## Finding the pressure that gives InAgO2 (R-3m) a chosen minimum direct gap

Using HSE06@PBE in GPAW 26.7.0, we determine the pressure at which InAgO2 (R-3m) attains a minimum direct gap of 2.65 eV, to within 0.02 eV. We use crystal structures that were previously relaxed with PBEsol. We compute this quantity only at 0, 4, 8 and 16 GPa.

Starting at 16 GPa, we obtain a value of 2.90 eV. Because the first run sits at an extreme setting and its value exceeds the target, every remaining candidate lies on one side. The next run uses 4 GPa and yields 2.66 eV. The result meets the tolerance, and no further runs are needed.